The aim is to find the biaxial strain in the (001) plane that brings the minimum direct gap of Li2PtH6 (Fm-3m) to 4.314 eV, with a tolerance of 0.005 eV. Runs were done with PBEsol in FLEUR MaX-R8.1. Structural relaxation was done separately with r2SCAN, and the relaxed structures were used as input. Only a fixed set of settings can be used for the runs, namely 0, +1.2, +2.4 and +3.6 %.

A first calculation was made at 0 %, giving 4.385 eV. A result that is too high at the edge of the range leaves only one direction open. Accordingly, +1.2 % was chosen next, giving 4.348 eV. From a straight line through the two most recent results, the target should be met near +2.3 %. The run was made at +2.4 %, the nearest possible setting, giving 4.312 eV. The target of 4.314 eV is thus met within tolerance, and the search stops here.